Search over biaxial strain in the (0001) plane for a chosen mean nearest-neighbour distance in BaSb2O6 (P-31m)

This section records a search for the biaxial strain in the (0001) plane that brings the mean nearest-neighbour distance of BaSb2O6 (P-31m) to 2.1108 Å, with a tolerance of 0.0010 Å. All runs use SevenNet-0 in SevenNet 0.13.0. Calculations are available only at the following settings: -0.8, 0, +0.8 and +1.6 %.

At 0 %, the first run yields 2.1043 Å. As the result to date is too low, and because stretching a crystal usually moves its atoms apart, the search moves to +1.6 %. This gives 2.1172 Å.

On a straight line through the two latest runs, the target falls at about +0.81 %. At +0.8 %, the nearest setting, the value is 2.1106 Å. This is within the tolerance, and the search ends after three runs.